The question here is which of 11 films with (100) faces that contain oxygen has an electron affinity of 4.913 eV, within 0.200 eV. We calculate the electron affinity one candidate at a time, with LDA in SIESTA 5.4.2. Before these calculations, the crystal structures had been relaxed with PBEsol.

From earlier calculations, the band gap of every candidate is already known:

```
candidate     crystal structure                   film  band gap (eV)
HfVO4(100)                 Cmmm                  6.5 Å           0.17
SrHfO3(100)                Pnma                 11.5 Å           3.78
MgSiO3(100)                C2/m                  5.2 Å           2.75
LiNiO2(100)                C2/m                  4.7 Å           0.17
WO3(100)                 P4/ncc                 13.2 Å           0.98
Zr3S2O4(100)                  –  8 Å, S at the surface           1.21
ZrO2(100)              P4_2/nmc                  9.0 Å           2.96
YScO3(100)                 C2/m                 11.6 Å           3.63
SiO2(100)                Pna2_1                 10.2 Å           2.28
TaAlO4(100)                C2/m                 17.4 Å           3.61
LiTaO3(100)                Cmcm                 13.2 Å           3.54
```

Previous results for films with (100) faces that contain oxygen show electron affinity mostly decreasing as band gap increases, so the candidates are chosen with that in mind.

Our first calculation is for ZrO2(100), with a result of 2.401 eV. The result is below the target. Next is WO3(100), whose band gap is smaller at 0.98 eV, and it comes out at 7.701 eV. A linear estimate from the last two results points to a band gap of roughly 2.02 eV. We take SiO2(100), at 2.28 eV the nearest one left, and obtain 4.947 eV. The result lies within the tolerance, which makes this crystal the answer.